Finding the strain along [001] under uniaxial stress that gives ScTlF4 (P4/mmm) the wanted density

Goal: find the strain along [001] under uniaxial stress at which the density of ScTlF4 (P4/mmm) is 5.02 g/cm³, give or take 0.01 g/cm³. The calculations are done with PBEsol in Quantum ESPRESSO. The available settings are 0, +1, +2 and +3 %, and no others can be run.

Our first run is at 0 %, with a result of 5.11 g/cm³. Running +2 % next gives 5.02 g/cm³. The choice of side comes from the fact that stretching a crystal usually lowers its density, and the value before it was too high. With that, the result is inside the tolerance and no further runs are needed.